### Finding the biaxial strain in the (010) plane at which Mg6ZnCdO8 (P2/m) reaches a target band gap

We sought the biaxial strain in the (010) plane at which the band gap of Mg6ZnCdO8 (P2/m) reaches 3.411 eV, within 0.009 eV, using r2SCAN calculations in GPAW. Within this study, runs can be made at 0, +0.5, +1 and +1.5 % and at no other setting.

We started at 0 %, which gives 3.451 eV. +0.5 % was tried next, because the first run, made at the end of the range of settings, gave a value that was too high and left candidates on one side only. It gave 3.411 eV. No further settings were tried, as this value falls within the tolerance. The search thus required two runs.